# Finding the pressure that sets the elastic constant C33 of LiGaTe2 (I-42d)

For LiGaTe2 (I-42d), the pressure is changed until the elastic constant C33 is 45.9 GPa, within 0.4 GPa. All runs are done with PBEsol in VASP. Only the values 0, 0.5, 1 and 2 GPa can be sampled in the calculations.

At 0.5 GPa, the first run gives 43.6 GPa. The value is too low. A second run, at 1 GPa, is needed to see which way to go. It gives 45.7 GPa. The value is within the tolerance. No further runs are needed. The search took two runs.